We search 11 crystals that contain magnesium for one with a band gap of 6.335 eV (to within 0.100 eV), calculating candidates one by one with PBE in FLEUR. Before the calculations, the structures were relaxed using PBEsol.

The candidates and their known mean atomic mass are as follows.

```
candidate,structure,mean atomic mass (u)
CaMg3F8,Pm-3m,22.08
Na2MgPb,P6_3/mmc,69.37
MgMnO3,I4/mcm,25.45
Mg3Cd2O5,Immm,37.77
MgNi3C,Pm-3m,42.48
Mg5Sn2O7,C2/m,33.64
Mg2ZnCdS4,P3m1,44.33
Mg5ZnO6,C2/m,23.57
MgSnO2,P-4m2,43.75
CaMg2BiAs,P3m1,74.52
MgZnSiSnO6,R3,33.25
```

In earlier results for crystals that contain magnesium, candidates with a higher mean atomic mass were mostly those with a smaller band gap. This informs which one we try next.

The first candidate is MgZnSiSnO6, with a band gap of 2.651 eV.

The value is too low, and CaMg3F8, having a lower mean atomic mass of 22.08 u, is therefore examined. It gives 6.375 eV.

This crystal is the one we were looking for, and the search ends here after two runs.